At what biaxial strain in the (0001) plane does the mean nearest-neighbour distance of MnGeO3 (R-3) reach 1.888 Å, within 0.001 Å? Calculations with rigid-ion Morse in LAMMPS 22 Jul 2025 answer this. Only -1.5, -1, -0.5 and 0 % can be used as settings.

Starting at 0 % gives a value of 1.900 Å. So far the result is too high. Since stretching a crystal usually moves its atoms apart, the search moves to -1 %. The value there is 1.892 Å. A straight line through the last two runs reaches the target at about -1.50 %. The nearest available setting is -1.5 %. It gives 1.888 Å. This is within the tolerance of the target. The search ends.